Finding among crystals with the fluorite structure a crystal with a given density

The target is a density of 6.17 g/cm³, within 0.20 g/cm³, and the candidates are 14 crystals with the fluorite structure. Calculations with PBE+D3(BJ) in VASP 6.6.1 are run for one candidate after another.

Each candidate's mean atomic mass is already known. The table below lists these values.

| candidate | mean atomic mass (u) |
|---|---|
| SrCl2 | 52.8 |
| SnO2 | 50.2 |
| CaF2 | 26.0 |
| CoSi2 | 38.4 |
| CdF2 | 50.1 |
| CeO2 | 57.4 |
| ZrO2 | 41.1 |
| HgF2 | 79.5 |
| HfO2 | 70.2 |
| PbF2 | 81.7 |
| BaF2 | 58.4 |
| LiSe2 | 55.0 |
| MgH2 | 8.8 |
| NbH2 | 31.6 |

Among crystals with the fluorite structure, a higher mean atomic mass has mostly gone with a higher density in earlier results. This trend guides the choice of candidates. The search begins with HgF2, which gives 8.95 g/cm³. The last result exceeds the target, so CeO2 is calculated next, with a lower mean atomic mass of 57.4 u. It gives 7.13 g/cm³. By a straight line through the two latest results, the target lies near a mean atomic mass of 45.7 u. So next is CdF2, at 50.1 u: 6.16 g/cm³. The search is complete after three runs, because this crystal matches the target within the tolerance.